Among films that contain hydrogen: a crystal with a target ionisation energy

An ionisation energy of 2.43 eV is wanted, within 0.20 eV. The candidates are 13 films that contain hydrogen. Each is calculated in turn, with PBEsol in Quantum ESPRESSO 7.5.

The band gap of each candidate is known from earlier calculations. The values are listed below.

| candidate | crystal structure | film | band gap (eV) |
|---|---|---|---|
| Ca2HN(11-20) | P-3m1 | 10.4 Å | 1.0 |
| InHO2(100) | Pmn2_1 | 6.6 Å | 1.8 |
| KH2N(100) | P4_2/ncm | 12.4 Å | 2.1 |
| Li4HN(001) | I4_1/a | 7.4 Å | 1.0 |
| NaH(001) | rock salt | 21.6 Å | 3.2 |
| Ca2OsH6(111) | Fm-3m | 4.1 Å | 2.7 |
| Na4H3F(110) | P4/mmm | 9.5 Å | 3.4 |
| CsRbH2(11-20) | R-3m | 10.7 Å | 1.9 |
| CsHF2(100) | I4/mcm | 15.3 Å | 6.4 |
| KHS(010) | P2_1/m | 9.7 Å | 3.2 |
| Na4H2ClF(11-20) | – | 7 Å, F at the surface | 2.9 |
| KHF2(100) | I4/mcm | 14.0 Å | 6.9 |
| RbH(110) | rock salt | 4.2 Å | 2.4 |

Earlier results are available for films that contain hydrogen. They show that those with a larger band gap mostly have a higher ionisation energy, and the candidates are chosen accordingly. A first calculation is made for KH2N(100). It gives 3.55 eV. This is too high. So a crystal with a smaller band gap is taken next: Ca2HN(11-20), with 1.0 eV. It gives 2.55 eV. This is the crystal that was looked for, and the search ends.